This search looks for a crystal with a minimum direct gap of 8.2 eV, within 0.2 eV, among 8 crystals of two elements. Each candidate in turn gets a PBE+D3(BJ) calculation in the unnamed plane-wave code.

The table below lists the known mean atomic mass for every candidate.

| candidate | structure | mean atomic mass (u) |
|---|---|---|
| MgCl2 | R-3m | 32 |
| CO2 | I-42d | 15 |
| PF5 | I4/m | 21 |
| Bi2O3 | Fdd2 | 93 |
| SrSe2 | I4/mmm | 82 |
| V2O5 | P-1 | 26 |
| NiO2 | Fd-3m | 30 |
| SnO2 | I-42d | 50 |

For crystals of two elements, earlier results indicate that the mean atomic mass and the minimum direct gap mostly move in opposite directions. The search therefore picks candidates by their mean atomic mass.

A calculation on PF5 opens the search and returns 6.0 eV.

The result lies below the target. We move to a lower mean atomic mass and take CO2 (15 u), which yields 8.1 eV.

With this result, the crystal matches the target, and the search finishes.